## Finding the strain along [001] under uniaxial stress at which HfSeS (P2/m) reaches a target band gap

We sought the strain along [001] under uniaxial stress at which the band gap of HfSeS (P2/m) reaches 1.18 eV, within 0.01 eV, using GLLB-SC calculations in GPAW 26.7.0. The crystal structures used here had previously been relaxed with PBE+D3(BJ). Within this study, runs can be made at -1, -0.5, 0, +0.5 and +1 % and at no other setting.

At +0.5 %, the initial calculation yields 1.15 eV.

Being too low, the result alone does not indicate the way to go, so we tried +1 % next and obtained 1.18 eV.

The result agrees with the target of 1.18 eV within the tolerance, so the search stopped here.